**Finding the biaxial strain in the (110) plane at which GeSe2 (I-42d) reaches a target band gap**

Calculations at the HSE06 level in VASP were used to locate the biaxial strain in the (110) plane at which GeSe2 (I-42d) attains a band gap of 2.54 eV, to within 0.01 eV. Prior to these calculations, all structures were relaxed with r2SCAN. Runs can be carried out only at -3, -1.5, 0, +1.5 and +3 %, with no intermediate settings.

Starting at +1.5 %, we obtain 2.63 eV. With the value above the target and only one point available, we added a run at 0 %, which yields 2.59 eV. From a straight line through the last two points, the target should lie at roughly -1.9 %. The run at -1.5 %, the nearest setting available, yields 2.56 eV. The linear estimate based on the last two runs is about -2.5 %, and the closest setting that can be used, -3 %, gives 2.54 eV. This agrees with the target of 2.54 eV within the tolerance, and the search therefore ends here.

The table below lists all of the runs described above, in the order in which they were carried out.

| strain (%) | band gap (eV) |
|---|---|
| 1.5 | 2.63 |
| 0 | 2.59 |
| -1.5 | 2.56 |
| -3 | 2.54 |